In this exercise, the minimum direct gap of 14 crystals of three elements is calculated one at a time with PBEsol in VASP 6.6.1 until one comes within 0.1 eV of 2.7 eV. Before starting, look at the volume per atom of the candidates, which earlier calculations provide:

```
candidate  structure  volume per atom (Å³)
K2SeBr6        Fm-3m                  30.8
CaZn2O3           C2                  13.3
LaYSe3          Pnma                  27.3
Ge3SnTe4        C2/m                  27.1
Mg3ZnS4         C2/m                  17.0
Bi4SeS5       P2_1/m                  24.8
Zn5Te4Se         I-4                  26.8
Sc4InN5         R-3m                  11.5
Sc2ZnO4       spinel                  11.8
Ce2HfO6         Immm                  12.2
Li4HN         I4_1/a                   9.5
ZnSiO3           R-3                   9.0
PbClF         P4/nmm                  19.8
Al3Sb2P         P3m1                  26.2
```

For crystals of three elements, the volume per atom and the minimum direct gap mostly move in opposite directions in earlier results, with a larger volume per atom going with a smaller minimum direct gap. The choice below follows this.

We start with CaZn2O3. Its minimum direct gap comes out as 1.6 eV.

Since the result is too low, we pick a crystal with a smaller volume per atom, namely Li4HN (9.5 Å³), and get 2.3 eV.

That is too low, so the next candidate should have a smaller volume per atom: ZnSiO3, with 9.0 Å³. It gives 4.1 eV.

After three runs, the search stops without a match. The results so far and the rule behind the search say that the wanted crystal should have a volume per atom between 9.0 Å³ and 9.5 Å³. None of the untried candidates falls in that range. The closest result was that of Li4HN, with 2.3 eV.